**How I picked one of the films that contain potassium for its surface energy**

The question is which of 13 films that contain potassium has a surface energy of 1.906 J/m², within 0.030 J/m². I calculated the surface energy one candidate at a time with PBE in VASP. From earlier calculations I already had the mean nearest-neighbour distance of each candidate:

```
candidate        crystal structure    film  mean nearest-neighbour distance (Å)
KNaCl2(11-20)                 R-3m  10.6 Å                               2.8547
KAlMo2O8(10-10)              P-3m1   9.7 Å                               1.8234
KSbSe2(001)                   P2/c  12.5 Å                               2.7618
KTl2Bi(110)                Heusler  11.5 Å                               3.4267
KI(001)                  rock salt  14.4 Å                               3.5652
K2TaAgS4(010)                 Fddd   6.8 Å                               2.5355
KNaTe(001)                    Pnma  18.7 Å                               3.2317
KLaAl8(010)                   C2/m   8.9 Å                               2.8053
KInS2(11-20)                  R-3m   7.9 Å                               2.6969
KFe2As2(101)                I4/mmm   7.2 Å                               2.5203
KLaTi2O6(100)                I-42m  11.1 Å                               2.0065
KScTeS(11-20)                  R3m   4.1 Å                               2.7330
KSbO3(11-20)                   R-3   8.2 Å                               2.1111
```

For films that contain potassium, earlier results show that those with a larger mean nearest-neighbour distance mostly have a lower surface energy, so I used that to guide the choice.

For KI(001), my first candidate, the surface energy is 0.082 J/m². That is too low. The next candidate has a smaller mean nearest-neighbour distance. It is KLaTi2O6(100), at 2.0065 Å, and it gives 0.720 J/m². To bring the value up, KAlMo2O8(10-10) is chosen for its smaller mean nearest-neighbour distance (1.8234 Å). Result: 1.907 J/m². This crystal is the one I was searching for.